This search looks for the pressure that gives TlAuPd2 (P4_2/mmc) a volume per atom of 16.736 Å³, within 0.030 Å³. All runs use PBEsol in GPAW. Runs can only be done at the following settings: 0, 2, 4 and 6 GPa.

Our first run is at 4 GPa, with a result of 16.532 Å³. Running 0 GPa next gives 16.940 Å³. The choice of side comes from the fact that pressure lowers the volume per atom, and the value before it was too low.

A straight line through the last two runs reaches the target at about 2.0 GPa. The nearest available setting is 2 GPa, which gives 16.728 Å³. This falls inside the tolerance, so the search is finished.